Which of 13 crystals of space group Pmmm has a density of 8.4 g/cm³, within 0.2 g/cm³? We calculate the density for one candidate at a time with PBE in VASP.

The mean atomic mass of each candidate is already known and appears in the table below.

| candidate | mean atomic mass (u) |
|---|---|
| GaN | 42 |
| Hg3P2 | 133 |
| Ho2O | 115 |
| Be3ReH | 43 |
| Mg2C | 20 |
| Hg2O | 139 |
| GaAs | 72 |
| Zr2TeSe | 97 |
| CaSb2 | 95 |
| GaP | 50 |
| TiAl3 | 32 |
| ZnGe2N | 56 |
| CaB6 | 15 |

The choice follows a trend in earlier results for crystals of space group Pmmm: where the mean atomic mass is higher, the density is mostly higher as well.

1. The first candidate is Mg2C, with a density of 2.2 g/cm³.
2. Since the value is too low, the next choice is Ho2O, with a higher mean atomic mass of 115 u. The calculation returns 8.4 g/cm³.

The search therefore ends with this crystal as the one sought.